At which strain along [010] under uniaxial stress does the minimum direct gap of HfTiGe2O8 (Pm) come to 3.428 eV within 0.004 eV? This was determined from a series of PBEsol calculations performed with VASP 6.6.1. Runs are available at 0, +0.8, +1.6 and +2.4 % and at no other settings.

A calculation at 0 % gives a value of 3.512 eV.
Since the first run was made at an extreme setting and the value obtained was too high, the remaining settings all lie on one side. Of these, +0.8 % is the next, and it gives 3.480 eV.
A linear estimate based on the last two points places the target near +2.10 %. We therefore ran at +2.4 %, the closest setting available, and obtained 3.426 eV.
With the target of 3.428 eV now matched within the tolerance, the search ends after three runs.

The runs discussed in this section are tabulated below in order of execution.

| strain (%) | minimum direct gap (eV) |
|---|---|
| 0 | 3.512 |
| 0.8 | 3.480 |
| 2.4 | 3.426 |